Goal: a mean nearest-neighbour distance of 2.7145 Å, with a tolerance of 0.0400 Å. Candidates: 13 crystals of three elements. Method: SevenNet-0 in SevenNet 0.13.0, one crystal per run.

For all candidates, the mean atomic mass is available beforehand:

\begin{tabular}{lr}
\hline
candidate & mean atomic mass (u) \\
\hline
Zr2TiAl (R-3m) & 64.3 \\
Co4Si3Ge (P2\_1) & 49.1 \\
Sr3SbAs (Pm-3m) & 91.9 \\
TaNbAl6 (C2/m) & 54.5 \\
TiAl2Cu (P4/mmm) & 41.3 \\
Zn5GeO6 (P3m1) & 41.3 \\
MnCdS2 (I-42d) & 57.9 \\
Zn4TeS3 (Cm) & 60.7 \\
LiTe2O6 (Fd-3m) & 39.8 \\
BaFe2As2 (I4/mmm) & 79.8 \\
TiV3O8 (P2/m) & 27.4 \\
Si8GeSn (R3m) & 41.6 \\
MgZn2O3 (C222\_1) & 33.8 \\
\hline
\end{tabular}

For crystals of three elements, a higher mean atomic mass has mostly come with a larger mean nearest-neighbour distance in earlier results, and the choice uses this.

Starting with Zr2TiAl gives 2.9652 Å.

The last result is above the target, so the search moves to a lower mean atomic mass. TaNbAl6, with 54.5 u, gives 2.7236 Å.

That matches 2.7145 Å within the tolerance, so this is the crystal.